The question is at which share of Zn replaced by Mg the transverse speed of sound of Zn2SnO4 (spinel) reaches 3.30 km/s, within 0.05 km/s. We answer it with MACE-MPA-0 calculations in MACE 0.3.16. The settings we can actually compute are 0, 25, 50, 75 and 100 %, and no others.

At 75 % the result is 3.53 km/s.

This is above the target, and one run is not enough to know which way to move. At 25 % the result is 3.03 km/s.

Fit a straight line to the last two results and the target lands at roughly 52 %. At 50 %, the nearest setting, we get 3.27 km/s.

That lands within the tolerance around the target 3.30 km/s, and we stop.